The pressure at which Li2O (antifluorite) reaches a given elastic constant C11

At what pressure does the elastic constant C11 of Li2O (antifluorite) come to 248.5 GPa, within 5.0 GPa? This is answered by calculations with PBEsol, carried out in Quantum ESPRESSO 7.5. The settings covered by the runs are 0, 2.5, 5 and 10 GPa. No other settings can be checked with this data.

Starting at 0 GPa, the calculation gives 209.4 GPa. The first run used a setting at one end of the available range, and its value came out too low. Only settings on one side of it remain, so the next run uses 5 GPa. It gives 234.2 GPa. A straight line through the last two runs reaches the target at about 7.9 GPa. The nearest available setting is 10 GPa, which gives 257.7 GPa. No available setting gives a result close enough to 248.5 GPa. The target lies between the results of two neighbouring settings, 5 GPa and 10 GPa, and neither is within the tolerance. 10 GPa comes closest, with 257.7 GPa. On a straight line between the two results, the target falls at about 8.0 GPa.